The question for InAuTeS (R3m) is at which pressure its lattice parameter c reaches 20.973 Å, within 0.040 Å. We answer it with PET-MAD-S 1.6 calculations in UPET. It is worth keeping in mind that the runs are limited to a fixed set of settings, namely 0, 1.5, 3 and 4.5 GPa.

The first run, at 0 GPa, gives 21.321 Å.

As pressure usually shortens the lattice parameters, and the present value is too high, the search moves towards 1.5 GPa. With this setting we obtain 20.964 Å. This result is close enough to the target of 20.973 Å, and the search stops after two runs.